Using GPAW 26.7.0 with PBEsol, we locate the strain along [100] under uniaxial stress at which ZrHf2TiN4 (C2/m) reaches a transverse strain of -0.6 % to within 0.1 %. The available settings are limited to -2, -1, +1 and +2 %.

Our starting point is -2 %, with a result of 0.6 %. The current value is too high. Since a crystal that is stretched in one direction usually shrinks across it, the next run uses +1 % and gives -0.3 %. From a straight line through the two most recent runs, the target lies at roughly +2.0 %. At +2 %, the closest available setting, we find -0.6 %. This satisfies the tolerance, and the search concludes.

The table that follows gives each run described above, in chronological order.

| strain (%) | transverse strain (%) |
|---|---|
| -2 | 0.6 |
| 1 | -0.3 |
| 2 | -0.6 |